# Matching a wanted mean nearest-neighbour distance among crystals of space group Im-3m

Among 12 crystals of space group Im-3m, one is sought whose mean nearest-neighbour distance is 2.7702 Å, within 0.0100 Å. Each candidate is calculated in turn, using EAM in LAMMPS 22 Jul 2025.

The table lists each candidate with its mean atomic mass, which is already known.

| candidate | mean atomic mass (u) |
|---|---|
| TaAg4W3 | 145.49 |
| Al4CoNi3 | 42.87 |
| Ta3Mo5 | 127.82 |
| Fe4Co3Ni | 57.36 |
| Fe7Pt | 73.25 |
| Al12Cu3Pt | 44.34 |
| Ti5W3 | 98.86 |
| Fe4Co3Pd | 63.32 |
| Ta7Ag | 171.81 |
| WMo7 | 106.94 |
| Zr3Cu4Pd | 79.28 |
| Fe4Co3Pt | 74.41 |

For crystals of space group Im-3m, a higher mean atomic mass mostly goes with a larger mean nearest-neighbour distance. The search uses this as a guide.

The first candidate is Fe7Pt. Its mean nearest-neighbour distance comes out as 2.4648 Å. The result is too low. The next candidate is TaAg4W3, with a higher mean atomic mass of 145.49 u. It gives 2.7937 Å. On a straight line through the last two points, the target lies at a mean atomic mass of about 140.33 u. Ta3Mo5, with 127.82 u, is nearest among those left. Its result is 2.7717 Å. So this crystal meets the target of 2.7702 Å. The search stops.